A target minimum direct gap among crystals of space group Immm

The aim here is to find, among 10 crystals of space group Immm, one with a minimum direct gap of 0.885 eV to within 0.100 eV. Each candidate is calculated in turn using HSE06 in VASP. The geometries were taken from an earlier relaxation carried out with PBE. The candidates and their known mean atomic mass are as follows.

```
candidate  mean atomic mass (u)
Hf2GeSnO8                 56.36
MgZn3F8                   31.04
HfGe3O8                   43.70
Sc2BiN3                   56.82
Rb2PtS2                   86.03
Mg2ZnO3                   27.00
Sc2InN3                   41.13
YIn2N3                    60.09
Pb3TeSe2                 151.19
Sc2AlN3                   26.49
```

The choice is guided by earlier results for crystals of space group Immm: those whose mean atomic mass is higher mostly have a minimum direct gap that is smaller. First up is Hf2GeSnO8, which gives 3.461 eV. With the result above the target, we try Rb2PtS2, whose mean atomic mass of 86.03 u is higher. Its result is 2.970 eV. The last result is too high, which points to a crystal with a higher mean atomic mass. For Pb3TeSe2, with 151.19 u, we get 0.885 eV. That settles it: this is the crystal the search set out to find.